Search for a specified maximum zone-centre phonon frequency without LO shift among crystals of space group Pmm2

Which of 16 crystals of space group Pmm2 has a maximum zone-centre phonon frequency without LO shift of 637 cm⁻¹, to within 30 cm⁻¹? To answer this, the maximum zone-centre phonon frequency without LO shift is calculated for individual candidates in turn, using MACE-MPA-0+D3(BJ) in MACE.

The mean atomic masses of the candidates are known beforehand and are tabulated below.

| candidate | mean atomic mass (u) |
|---|---|
| TiCdCl2O2 | 43.9 |
| W3MoTe8 | 139.0 |
| BeCd2HgSe4 | 93.8 |
| BaSrTi2O6 | 41.7 |
| BaCaTi2O6 | 36.9 |
| Ti2BrN2Cl | 39.9 |
| ZrTiPb2O6 | 64.9 |
| GaB3PN3 | 21.9 |
| ZrTiSn2O6 | 47.3 |
| Ba2ScTaO6 | 59.7 |
| ScPb2BiO6 | 76.4 |
| GaBN2 | 27.1 |
| ScNbPb2O6 | 64.8 |
| ZrHfTi2O8 | 41.1 |
| GaB3P2N2 | 24.0 |
| BeCd2HgTe4 | 118.1 |

Among crystals of space group Pmm2, a higher mean atomic mass has in earlier results mostly gone with a lower maximum zone-centre phonon frequency without LO shift. The choice of candidates is guided accordingly.

A first calculation, for ZrTiPb2O6, gives 702 cm⁻¹. The result lies above the target, so ScPb2BiO6 is taken next because of its higher mean atomic mass of 76.4 u. It gives 616 cm⁻¹. This crystal matches the target of 637 cm⁻¹ within the tolerance. The search ends after two runs.